Finding the thickness of a film with (110) faces at which AlP (zinc blende) reaches a set surface energy

Goal: the thickness of a film with (110) faces at which the surface energy of AlP (zinc blende) reaches 0.70 J/m², within 0.01 J/m². Calculations use PBE in VASP. Calculations can be done for 3.9, 7.8, 11.7 and 15.6 Å and for no other settings.

The first run is at 15.6 Å. It gives 0.90 J/m². Run one was at an extreme setting. The value was above the target. Only one direction is left to search. 11.7 Å was tried next. Result: 0.89 J/m². The last step went the right way but not far enough. The next run is at 7.8 Å. It gives 0.88 J/m². Right direction, too short a step. Next: 3.9 Å. Result: 0.70 J/m². This is within the tolerance. The search ends here.